Selection of a crystal by maximum zone-centre phonon frequency without LO shift from crystals of three elements

Which of 14 crystals of three elements comes to a maximum zone-centre phonon frequency without LO shift of 474.46 cm⁻¹, within 30.00 cm⁻¹, was determined through successive PET-OMat-S calculations in UPET, one candidate per run. The table below gives the known mean atomic mass of every candidate.

```
candidate,mean atomic mass (u)
CrMoB4 (P-6m2),31.86
Pd2SiGe (Pm),78.39
Nb4VN5 (C2/m),49.26
TaVCo2 (P4/mmm),87.44
CoNi2Cu3 (Cm),61.16
Zn6GaBi (R-3m),83.87
Zr5HfO6 (P-6),60.88
TiAl2W (I4/mmm),71.42
AgAu4Pd (P-6m2),167.03
Na8SeS3 (Pm-3m),29.92
LuFe4P12 (Im-3),45.30
CrFeB8 (C2/m),19.43
YReSi (P4/nmm),101.07
MgMnSb2 (P4/nmm),80.69
```

The choice was guided by earlier results for crystals of three elements, in which a higher mean atomic mass usually accompanied a lower maximum zone-centre phonon frequency without LO shift.

The search begins with TiAl2W, which gives 336.37 cm⁻¹. Since the value falls short of the target, the next candidate is LuFe4P12, whose mean atomic mass is lower at 45.30 u. Its result is 403.65 cm⁻¹. Too low a value calls for a lower mean atomic mass, so CrMoB4, with 31.86 u, follows and gives 966.38 cm⁻¹. The search ended without a match. Taken together, the results and the rule that guided the search place the sought crystal at a mean atomic mass between 31.86 u and 45.30 u, yet none of the remaining candidates falls within that interval. The closest value obtained was that of LuFe4P12, at 403.65 cm⁻¹.